CsCdI2Cl (Pmmm): the biaxial strain in the (010) plane that gives a wanted strain normal to the plane

We searched for the biaxial strain in the (010) plane that brings the strain normal to the plane of CsCdI2Cl (Pmmm) to 0.24 % within 0.06 %, using PET-MAD-S 1.6 in UPET. Runs are available only at -1, -0.5, +0.5 and +1 %.

First result: -0.56 %, at +1 %.
So far the result is too low, and a crystal that is stretched in a plane usually gets thinner across it. The search therefore moves to -0.5 %, with 0.27 %.
The target, 0.24 %, is met within tolerance, and the search ends.